### Searching crystals that contain molybdenum for a chosen density

Out of 11 crystals that contain molybdenum, which one comes to a density of 7.9 g/cm³, within 0.2 g/cm³? We check the candidates one after another with r2SCAN in VASP.

Here is the known mean atomic mass for each candidate:

| candidate | structure | mean atomic mass (u) |
|---|---|---|
| CrMoP2 | P-3m1 | 52.47 |
| Nb3MoN4 | Pm-3m | 53.84 |
| NbMo | Cmm2 | 94.43 |
| V5MoN6 | P-6m2 | 36.23 |
| Nb3Mo4 | C2/m | 94.65 |
| Ta2Mo2Si7Ge | Imm2 | 68.59 |
| Hf2TiVMo8 | P-4m2 | 101.95 |
| Al2WMo | C2/m | 83.44 |
| TiMoN | I-4m2 | 52.61 |
| Ta2MoCN2 | Amm2 | 82.98 |
| Co5IrWMo | Amm2 | 95.83 |

The choice is guided by a pattern seen earlier in crystals that contain molybdenum. Those whose mean atomic mass is higher mostly have a higher density. The search begins with Nb3Mo4, giving 9.5 g/cm³. That is too high, so the next pick has a lower mean atomic mass: Ta2MoCN2, at 82.98 u. It gives 12.1 g/cm³. Contrary to the rule of thumb, Ta2MoCN2 takes us further from the target. The mean atomic mass is clearly not the whole story, but the search continues. Since the value is too high, the next candidate is V5MoN6, with a lower mean atomic mass of 36.23 u. Its result is 6.8 g/cm³. The last two results, joined by a straight line, reach the target at a mean atomic mass of about 45.93 u. Among the remaining crystals, CrMoP2 is nearest with 52.47 u, giving 6.5 g/cm³. CrMoP2 breaks the rule of thumb. Its result lies further from the target, which shows that the mean atomic mass alone does not decide the outcome. Since the value falls short, we look for a higher mean atomic mass and choose Ta2Mo2Si7Ge, with 68.59 u. Its result is 8.0 g/cm³. That matches the target of 7.9 g/cm³, so this crystal is the one the search was after.